In this search, the setting that changes is the share of Al replaced by Ga, and the goal is a volume per atom of 12.48 Å³ for AlH3 (Fd-3m), within 0.05 Å³. All runs use PET-OMat-S in UPET. Only the following settings can be computed: 0, 25, 50, 75 and 100 %.

A first calculation at 50 % yields 12.20 Å³.

This falls short of the target. One result alone cannot tell us the direction to go, so we try 25 % next and get 11.93 Å³.

The last two points, joined by a straight line, suggest about 76 %. So the next run is at 75 %, the nearest setting, with a result of 12.47 Å³.

The target of 12.48 Å³ has now been reached closely enough, and the search finishes after three runs.